**A search for a target volume per atom of Si5GeC6 (P31m) by adjusting the biaxial strain in the (10-10) plane**

The aim is to find the biaxial strain in the (10-10) plane at which the volume per atom of Si5GeC6 (P31m) reaches 11.55 Å³, within 0.01 Å³. Calculations with GFN1-xTB in tblite 0.8.0 are used to answer this. The choice is limited to -0.5, 0, +0.5 and +1 %, because runs were possible only at these settings.

The first run, at -0.5 %, gives 11.38 Å³. Up to this point the value was too low. It is known that stretching a crystal usually gives it more volume, so the search moved to +0.5 % and obtained 11.55 Å³. The difference from the target is within the tolerance, and the search was complete after two runs.